## Finding the biaxial strain in the (001) plane that gives SrSnO3 (I4/mcm) the wanted band gap

This search concerns SrSnO3 (I4/mcm). We want the biaxial strain in the (001) plane at which its band gap is 1.980 eV, within 0.050 eV. All runs use BLYP+D3(BJ) in SIESTA. The structures used here come from an earlier relaxation with HSE06, which is another method. You can run the calculation at -3, -1.5, 0, +1.5 and +3 %, but at no other setting.

The search starts at 0 %, with a result of 1.731 eV. The result is below the target. To find the direction, we run at -3 %. This gives 2.265 eV. A straight line through the last two points crosses the target near -1.4 %. The closest setting we can run is -1.5 %. It gives 1.998 eV. This is close enough to 1.980 eV. We stop after three runs.